Using GPAW with HSE06@PBE, the search determines the strain along [010] under uniaxial stress at which the band gap of HfSiGe2N4O2 (P1) equals 4.19 eV, within a tolerance of 0.01 eV. The geometries entering the workflow had already been relaxed using PBE, not the method of the property calculations. Calculations are limited to a fixed set of settings, namely -1, 0, +1 and +2 %.

The search begins at 0 %, where the calculation gives 4.26 eV.

Because the result is too high and one run cannot tell which way to go, -1 % is tried as a second setting, giving 4.33 eV.

From the last two points, a linear estimate places the target at roughly +1.0 %. The run at +1 %, the closest setting on offer, returns 4.19 eV.

This meets the target within the allowed tolerance, and the search ends with three runs in total.